# Screening of crystals of four elements for volume per atom

The search seeks, among 12 crystals of four elements, one with a volume per atom of 9.308 Å³ to within 0.700 Å³, calculating each candidate in turn with r2SCAN in VASP 6.6.1. The candidates, with their known mean atomic mass:

| candidate | structure | mean atomic mass (u) |
|---|---|---|
| Ba2Sr2Si5Sn3 | Cm | 78.9 |
| Cu2ZnSnS4 | Ama2 | 54.9 |
| TaNb2CN2 | P-6m2 | 67.8 |
| Ba2LaRuO6 | C2/m | 61.1 |
| Al2Ga2Sb3P | Pm | 73.7 |
| HfGe4SnO8 | P2/m | 51.1 |
| Sc4Cu4Se7S | Imm2 | 63.7 |
| CaZnIN | R3m | 61.6 |
| CdAu2SnS4 | I-42m | 94.2 |
| Sc2GeTe2Se2 | I-4m2 | 82.2 |
| Cs4Sn3PbBr12 | Im-3m | 102.7 |
| Ti3CrCN3 | Cm | 31.2 |

The choice is guided by earlier results for crystals of four elements, in which the volume per atom is mostly larger where the mean atomic mass is higher.

The first candidate, Cu2ZnSnS4, gives a volume per atom of 19.984 Å³. Too high, so the search turns to a lower mean atomic mass, choosing Ti3CrCN3 (31.2 u), which gives 9.505 Å³. This crystal is therefore the one sought, and the search ends.